Goal: a maximum zone-centre phonon frequency without LO shift of 560.15 cm⁻¹, within 20.00 cm⁻¹. Candidates: 12 crystals that contain tin. Method: PBEsol+D3 in SIESTA 5.4.2, one candidate per run.

Here is the mean nearest-neighbour distance for each candidate, taken from earlier calculations.

```
candidate  structure  mean nearest-neighbour distance (Å)
ZnIn2SnO6         R3                               2.0625
Cd2SnO4         Pbam                               2.1473
Cs2SnI6        Fm-3m                               3.1358
Li2CdSnS4      I-42m                               2.3890
SiSnC2           R3m                               1.9558
ZnSnSe2          R3m                               2.5580
MgSn3O4         I4mm                               2.0987
SnS2       CdI2 type                               2.5862
CdAu2SnS4      I-42m                               2.4605
SnO2          rutile                               2.0792
MgSn3O4         Amm2                               2.1208
Sn3N4         P6_3/m                               2.0452
```

In crystals that contain tin, mean nearest-neighbour distance and maximum zone-centre phonon frequency without LO shift mostly move in opposite directions: a larger mean nearest-neighbour distance goes with a lower maximum zone-centre phonon frequency without LO shift. Earlier results show this, and we use it here.

The search begins with ZnSnSe2, which gives 252.31 cm⁻¹.

Since the result is too low, we choose a crystal with a smaller mean nearest-neighbour distance. This is ZnIn2SnO6, at 2.0625 Å. Its result is 608.01 cm⁻¹.

A straight line through the last two results puts the target at a mean nearest-neighbour distance of about 2.1292 Å. Of the remaining candidates, MgSn3O4 (Amm2) comes nearest (2.1208 Å). It gives 560.53 cm⁻¹.

So this is the crystal we were looking for.